The question is at which pressure the minimum direct gap of H5C9SClO (P-1) reaches 1.167 eV, within 0.010 eV. Calculations with SG4 in VASP answer it. Before these calculations, all structures had been relaxed with r2SCAN+D3(BJ). Runs are available only at 0, 2, 4 and 8 GPa.

Run one is at 0 GPa and gives 1.282 eV. The starting setting was the most extreme one available. Its value exceeded the target. Settings on the far side do not exist, so the search moved the other way. With 2 GPa, the value is 1.192 eV. The value moved toward the target but fell short. So the next run goes further, to 4 GPa. It gives 1.135 eV. No setting meets the target of 1.167 eV. The two neighbouring settings 2 GPa and 4 GPa give results on either side of it. Both miss the tolerance. The best available setting is 2 GPa, which gives 1.192 eV. Linear interpolation puts the target near 2.9 GPa.

The following table gives every run from the text above. The rows follow the order of the runs.

```
pressure (GPa),minimum direct gap (eV)
0,1.282
2,1.192
4,1.135
```